# Finding the biaxial strain in the (010) plane that gives TiO2 (Pbcn) a chosen volume per atom

We want the biaxial strain in the (010) plane that brings the volume per atom of TiO2 (Pbcn) to 10.267 Å³, to within 0.030 Å³. Calculations with PET-OMat-S in UPET 0.3.1 are used to find it. Only the settings -2.4, -1.2, 0, +1.2 and +2.4 % can be used for runs.

Our first setting is −1.2 %. The result is 10.386 Å³. The current value is too high. Since stretching a crystal usually gives it more volume, the next setting has to lie on the side that corrects this, which is −2.4 %. It gives 10.266 Å³. This meets the target within the tolerance, and the search is complete after two runs. An interpolation between the runs puts the exact value of 10.267 Å³ at about −2.39 %.